**Finding a chosen bulk modulus among crystals that contain calcium**

The target is a bulk modulus of 176 GPa, within 5 GPa. There are 12 crystals that contain calcium to choose from. Candidates are calculated one by one, using PBEsol in VASP. The table below shows the formation energy for each candidate. These values come from earlier calculations.

```
candidate           formation energy (eV/atom)
CaHg5 (P6/mmm)                           -0.19
CaY2Se4 (P2/m)                           -1.93
Ca2NiWO6 (Fm-3m)                         -2.31
Ca3SeS2 (P-3m1)                          -2.15
CaCuO2 (P4/mmm)                          -1.88
Ca3Ga3GeSn2H3 (R3)                       -0.45
CaCdAu2 (Heusler)                        -0.54
Ca2Bi (I4/mmm)                           -0.80
CaMgGe2O6 (R-3)                          -2.32
BaCaZr2O6 (Fm-3m)                        -3.31
Ca2TiSnO6 (P4/mmm)                       -2.69
CaSiF6 (Fm-3m)                           -3.53
```

Earlier results for crystals that contain calcium show a trend. Those with a higher formation energy mostly have a lower bulk modulus. This guides the choice.

CaHg5 is calculated first. The result is 44 GPa. The value falls short. So the search moves to a lower formation energy. Next is Ca2TiSnO6, with -2.69 eV/atom. It yields 175 GPa. This is the crystal we were looking for.